The aim is to find the biaxial strain in the (100) plane at which the effective electron mass of HfO2 (C2/m) equals 2.21 mₑ, within a tolerance of 0.01 mₑ. The calculations use GLLB-SC in GPAW 26.7.0. The structures used here are those obtained from a previous relaxation with r2SCAN. The set of settings at which calculations were possible is limited to -0.8, 0, +0.8 and +1.6 %.

Calculated at 0 %, the value is 2.37 mₑ. The value lies above the target. To establish the direction in which to proceed, a second run is made at +0.8 %, with the result 2.28 mₑ. A straight line through the preceding two runs meets the target at approximately +1.42 %. Since +1.6 % is the nearest setting available, the calculation is made there, giving 2.21 mₑ. Since this agrees with the target of 2.21 mₑ to within the tolerance, the search concludes after three runs.